We want to find the biaxial strain in the (001) plane at which the volume per atom of Hg2SeS (Cm) comes to 26.76 Å³, to within 0.03 Å³, and use PET-OMAD-S calculations in UPET 0.3.1 for this purpose. The calculations can only be run at the following settings: -1.2, 0, +1.2 and +2.4 %.

The search begins at +1.2 %, where the value is 27.24 Å³. As stretching a crystal usually gives it more volume, and the present value is too high, the search moves towards −1.2 %. With this setting we obtain 26.77 Å³. This agrees with the target within the tolerance, which concludes the search.